Candidates from a set of 9 films that contain barium are calculated one at a time with revTPSS in VASP, until one shows an electron affinity of 2.271 eV within 0.100 eV. A relaxation with PBEsol provides the crystal structures used here.

We collect the band gap of the candidates, taken from earlier calculations, in the following table.

```
candidate          crystal structure                     film  band gap (eV)
Ba2Mn2Se2OF2(100)             I4/mmm                    4.2 Å            0.8
Ba2ZnO3(001)                    C2/c                    6.2 Å            2.4
BaSrTe2(110)                       –  10 Å, Sr at the surface            1.7
Ba2HfO4(001)                  I4/mmm                   13.3 Å            3.0
BaCdTe2(110)                       –  10 Å, Cd at the surface            0.5
BaPbTe2(110)                       –  10 Å, Pb at the surface            0.9
BaHCl(100)                    P4/nmm                   10.9 Å            3.7
BaTe(110)                          –  10 Å, Ba at the surface            1.6
BaZnSO(100)                     Cmcm                    7.8 Å            2.2
```

Earlier results for films that contain barium show that those with a larger band gap mostly have a smaller electron affinity, and this trend guides the choice among the candidates.

A first calculation for Ba2Mn2Se2OF2(100) gives 3.301 eV.

The value exceeds the target, and we choose BaTe(110), whose band gap is larger at 1.6 eV. It gives 2.444 eV.

The straight line through the last two results meets the target at a band gap of about 1.8 eV, so BaSrTe2(110), with 1.7 eV, comes next. It gives 2.664 eV.

Here BaSrTe2(110) breaks the expected trend, ending further from the target, and band gap therefore cannot decide alone. The search continues. To bring the value down, we select BaZnSO(100), whose band gap of 2.2 eV is larger, and obtain 2.302 eV.

This crystal therefore matches the target of 2.271 eV, and the search stops after four runs.